For Si7Ge2Sn7 (P3m1), we search for the pressure that brings the mean nearest-neighbour distance to 2.5018 Å. A result within 0.0020 Å counts as a match. The method is r2SCAN, and the program is VASP. The runs are limited to 0, 1, 2, 3 and 4 GPa.

At 0 GPa, the first run gives 2.5291 Å. The value so far is too high. We know that pressure usually brings the atoms closer together. So the next run used 2 GPa. It gave 2.5061 Å. The result moved toward the target but fell short. We take a further step, to 3 GPa, and get 2.4959 Å. 2 GPa and 3 GPa are neighbouring settings. Their results enclose the target of 2.5018 Å. Still, both miss the tolerance. The nearer result is for 2 GPa, at 2.5061 Å. A straight line between them meets the target at about 2.4 GPa.